Target: a minimum direct gap of 4.519 eV for GeS2 (I-42d), within 0.005 eV, to be reached by adjusting the biaxial strain in the (110) plane. Runs use HISS in the unnamed plane-wave code. We can run at -1.2, 0, +1.2 and +2.4 %, nothing in between.

At 0 % the result is 4.596 eV.
Too high. With one point the direction is unknown, so the next run is at −1.2 %, giving 4.609 eV.
Wrong direction. Going to the other side, to +1.2 %, gives 4.569 eV.
Not far enough yet. The next run, further along at +2.4 %, gives 4.518 eV.
Target reached within the tolerance after four runs, so no further runs are needed.
Exactly 4.519 eV would need about +2.38 %, interpolated between the runs.

Full run list, in order:

\begin{tabular}{lr}
\hline
strain (\%) & minimum direct gap (eV) \\
\hline
0 & 4.596 \\
-1.2 & 4.609 \\
1.2 & 4.569 \\
2.4 & 4.518 \\
\hline
\end{tabular}